**Locating the biaxial strain in the (0001) plane at which Pd (P6_3/mmc) reached the desired minimum optical phonon frequency**

In this section, the biaxial strain in the (0001) plane was sought at which the minimum optical phonon frequency of Pd (P6_3/mmc) reached 68 cm⁻¹ to within 1 cm⁻¹. The runs were made with MEAM in LAMMPS 22 Jul 2025. Calculations could be performed at 0, +1, +2 and +3 %, and at these settings alone.

The search began at +1 %, where the value came out at 65 cm⁻¹. As the result lay below the target and the direction was not yet known, a second run was made at +3 %. This gave 71 cm⁻¹. A straight line through the last two runs reached the target at about +2.0 %. The nearest available setting was +2 %, which gave 68 cm⁻¹. This result met the target of 68 cm⁻¹ within the tolerance, which ended the search after three runs.